Calculations with PBEsol in VASP were made to find at which biaxial strain in the (010) plane the volume per atom of AuSn4 (Ccce) would come to 24.77 Å³, with a tolerance of 0.02 Å³. Calculations could be performed at -0.75, 0, +0.75 and +1.5 %, and at these settings alone.

A first run was made at 0 %. It gave 24.90 Å³.

So far the result had been too high. It is known that stretching a crystal usually gives it more volume. The search therefore moved to -0.75 %, and this gave 24.77 Å³. The run at -0.75 %, with 24.77 Å³, met the target. In all, two runs had been made.